At which share of Pt replaced by Cu does the lattice parameter a of Cd2Pt (antifluorite) reach 6.260 Å, within 0.008 Å? Calculations with r2SCAN in the unnamed plane-wave code are used to find it. The available settings are 0, 25, 50, 75 and 100 %, and runs at any other setting are not possible.

The first run, at 100 %, gives 6.213 Å.

Too low at the extreme setting, so the next run moves inward. At 75 % the result is 6.260 Å. This is within the tolerance, and the search ends after two runs.